## Matching a wanted formation energy within crystals that contain niobium

The goal is a formation energy of −0.504 eV/atom, within 0.060 eV/atom, found among 11 crystals that contain niobium. The formation energy of each candidate is calculated in turn with r2SCAN in VASP.

Here is the mean nearest-neighbour distance of each candidate, from earlier calculations.

| candidate | structure | mean nearest-neighbour distance (Å) |
|---|---|---|
| NbAs | P6_3/mmc | 2.631 |
| HfNbSiC | R3m | 2.350 |
| Nb2PtIrW4 | Pm | 2.581 |
| ZrTiNb4N6 | C2 | 2.158 |
| TiNbCo4 | R-3m | 2.443 |
| K2TaNbO6 | C2 | 2.101 |
| TaNbC2 | Pmm2 | 2.265 |
| Nb2CuRu | P4/mmm | 2.724 |
| Ti2NbCo8Cu | Pmm2 | 2.419 |
| Nb2BC | R-3m | 2.265 |
| NbAl2Ir | I-4m2 | 2.731 |

The choice is guided by earlier results for crystals that contain niobium. There, crystals with a larger mean nearest-neighbour distance mostly had a higher formation energy.

For K2TaNbO6, the first candidate, the calculation gives −2.777 eV/atom. That is too low, so next is a crystal with a larger mean nearest-neighbour distance. This is Nb2CuRu, at 2.724 Å, and it gives −0.038 eV/atom. Drawing a straight line through the last two results, the target should lie near a mean nearest-neighbour distance of 2.618 Å. The closest remaining candidate is NbAs (2.631 Å), which gave −0.530 eV/atom. That matches −0.504 eV/atom within the tolerance, so this is our crystal.